Aim of this experiment: find the pressure that brings the mean nearest-neighbour distance of ZrPCl (P-4m2) to 2.6074 Å (tolerance 0.0004 Å). Method: PBEsol, as implemented in VASP. Each run must use one of the settings 0, 0.5, 1 and 2 GPa. Other settings are not available.

Run 1 is made at 0 GPa. Result: 2.6098 Å. Known from physics: pressure usually brings the atoms closer together. With the current value too high, the search moves to 0.5 GPa and obtains 2.6075 Å. That is close enough to the target, and no further run is needed.